# Biaxial strain in the (0001) plane required for a target density of states near the Fermi level in HfWN2 (P-6m2)

Which biaxial strain in the (0001) plane brings the density of states near the Fermi level of HfWN2 (P-6m2) to 0.180 states/eV per atom, within 0.007 states/eV per atom? r2SCAN calculations in VASP 6.6.1 are made at several settings to find out. The available settings are limited to -2.4, -1.2, 0, +1.2 and +2.4 %.

At 0 %, the first result is 0.218 states/eV per atom.

With the result too high and only one run so far, a second is made at −1.2 %: 0.180 states/eV per atom. The value is close enough to the target, so no further run is needed. The search took two runs.